### Finding the biaxial strain in its plane for a target minimum direct gap in ZrHfS4 (single layer)

For ZrHfS4 (single layer), the biaxial strain in its plane is varied until the minimum direct gap reaches 2.685 eV, within 0.040 eV. Each value comes from PBE0@PBE in GPAW. Structure relaxation was done earlier, with r2SCAN. Runs are restricted to -3, -1.5, 0, +1.5 and +3 %, and no other settings can be requested.

At 0 %, the calculation gives 2.921 eV. That is too high, and one run does not show which way to go, so a second run is made at +1.5 %. It gives 3.113 eV. A straight line through the two latest runs hits the target near -1.8 %, so the next run is at -1.5 %. It gives 2.710 eV. The result lies within the tolerance, and the search ends after three runs.